Using PBEsol in VASP, we look for the pressure that brings the transverse speed of sound of PbSe (rock salt) to 1.94 km/s, within 0.01 km/s. We can run calculations at 0, 2, 4, 6 and 8 GPa and at no other settings.

Starting at 6 GPa, the result is 1.97 km/s.

This is above the target. With only one point, the direction is not yet clear, so we try 4 GPa next, which gives 1.94 km/s. The result lies within the tolerance, which ends the search after two runs.